The search covers 16 crystals that contain aluminium and looks for a longitudinal speed of sound of 10.07 km/s, allowing 0.20 km/s. Candidates are calculated singly with PBEsol, using VASP 6.6.1.

Each candidate's volume per atom has been calculated before, and the table below summarizes these results.

| candidate | structure | volume per atom (Å³) |
|---|---|---|
| Al2GaCd3As3Se3 | Cm | 25.19 |
| VAl3 | I4/mmm | 14.42 |
| Sc2Al5Rh | I4/mmm | 16.30 |
| AlCd2AuTe4 | I-42m | 31.78 |
| Rb2KAlF6 | Fm-3m | 16.21 |
| AlTlAsP | R3m | 24.87 |
| AlCu2Ag2 | I4mm | 14.13 |
| Sc3AlN4 | C2/m | 10.52 |
| Al3InSb2As2 | Pmm2 | 27.24 |
| HfAlC2 | P-6m2 | 13.13 |
| AlIn5As3N3 | P3m1 | 20.42 |
| ScAlN2 | P4/mmm | 9.95 |
| AlGa2Cd3As3Se3 | Cm | 25.19 |
| AlNiCu2 | P2/m | 11.68 |
| Al4SbAs2P | I-42m | 23.69 |
| NbAlIr2 | P4/mmm | 14.47 |

Earlier results for crystals that contain aluminium indicate that a larger volume per atom mostly goes with a lower longitudinal speed of sound, and the workflow uses this to choose among the candidates.

For ScAlN2, the first crystal calculated, the longitudinal speed of sound is 10.55 km/s.

Since the result lies above the target, a crystal with a larger volume per atom is taken next: AlNiCu2, at 11.68 Å³, which gives 5.50 km/s.

Following a straight line through the previous two results, the target should lie at a volume per atom near 10.11 Å³. Of the crystals not yet calculated, Sc3AlN4 (10.52 Å³) is closest, giving 9.98 km/s.

This crystal is therefore the one the search was looking for, and the search ends after three runs.